The question here is which biaxial strain in the (0001) plane gives Mg2ZnO3 (P-3m1) a maximum zone-centre phonon frequency without LO shift of 602.0 cm⁻¹, within 1.0 cm⁻¹. I calculated it with PBEsol in the unnamed code. I have -1, 0, +1 and +2 % to choose from when setting up runs, and nothing in between.

I began with 0 % and got 592.6 cm⁻¹. Since the result is too low and I could not yet tell which way to move, I tried -1 %: 582.6 cm⁻¹.

Drawing a straight line through the last two results puts the target near +0.9 %. So next is +1 %, giving 602.6 cm⁻¹. The target of 602.0 cm⁻¹ is met within the tolerance, and the search stops.